Calculations with r2SCAN in VASP 6.6.1 serve to find the pressure that brings the change in volume per atom of MgZnSe2 (R3m) to -4.9 %, to within 0.3 %. Calculations are available only at 1.5, 3, 4.5 and 6 GPa, so the answer must be chosen from these settings.

The first run, at 4.5 GPa, gives -6.7 %. This is too low, and one run does not show which way to go, so a second run follows at 6 GPa. It gives -8.4 %. A straight line through the two latest results gives about 2.9 GPa for the target. The nearest available setting, 3 GPa, yields -4.7 %. The target of -4.9 % is thereby reached within the tolerance, after three runs in total.